Effect of biaxial strain in the (110) plane on the phonon-limited electron mobility at 300 K of Na2S (antifluorite)

The biaxial strain in the (110) plane at which Na2S (antifluorite) attains a phonon-limited electron mobility at 300 K of 76.6 cm²/(V s), within 1.0 cm²/(V s), is sought through calculations with PBEsol in Quantum ESPRESSO. For the mobility, the bands were fitted to HSE06 in VASP, and the electron–phonon couplings come from a GGA in Quantum ESPRESSO. The runs are restricted to -3, -1.5, 0, +1.5 and +3 %.

Run one, at 0 %, gives 84.6 cm²/(V s). As the value is too high and the trend unknown, a second run at +1.5 % yields 79.6 cm²/(V s). A straight line through the last two runs reaches the target at about +2.4 %, and the nearest available setting, +3 %, gives 74.7 cm²/(V s). Neither +1.5 % nor +3 %, adjacent among the available settings, gives a result within the tolerance of the target value, although the target of 76.6 cm²/(V s) lies between them. The best available is +3 %, at 74.7 cm²/(V s). The straight line joining the two results meets the target at about +2.4 %.